Question: which of 13 crystals that contain tantalum has a formation energy of −1.034 eV/atom, within 0.070 eV/atom? The formation energy is calculated with r2SCAN in the unnamed code, one candidate at a time. Known mean atomic mass for each candidate:

| candidate | mean atomic mass (u) |
|---|---|
| TaFePb2O6 (I4/m) | 74.72 |
| Ta3Rh (Pm-3n) | 161.44 |
| TaNb3N4 (R-3m) | 64.46 |
| SrTaO3 (cubic perovskite) | 63.31 |
| TaNb2N3 (R32) | 68.13 |
| TaNi3 (I4/mmm) | 89.26 |
| ZrTi2TaN4 (P4mm) | 52.99 |
| Ta2NbVC4 (P4/mmm) | 69.22 |
| HfTa2Nb2N5 (R3m) | 79.62 |
| Ta5Nb3C8 (R-3m) | 79.97 |
| TaRe (Cmmm) | 183.58 |
| Ta3Nb4VC6N2 (Cm) | 66.59 |
| TaAu7 (Im-3m) | 194.97 |

Among crystals that contain tantalum, those with a higher mean atomic mass mostly have a higher formation energy. The search uses this.

Run 1 is SrTaO3. Its formation energy comes out as −3.119 eV/atom. Too low, so the search moves to a higher mean atomic mass. TaRe has 183.58 u and gives −0.251 eV/atom. A linear estimate from the last two results gives a mean atomic mass of about 150.74 u. The nearest candidate left is Ta3Rh (161.44 u). Result: −0.358 eV/atom. Too high. Next is a crystal with a lower mean atomic mass, TaNi3 at 89.26 u. Result: −0.340 eV/atom. For TaNi3, the value moved the wrong way. The mean atomic mass is not the only factor. The search goes on. To lower the result, we chose TaNb3N4, whose mean atomic mass is lower (64.46 u). This gives −1.080 eV/atom. This is the crystal searched for. The search ends.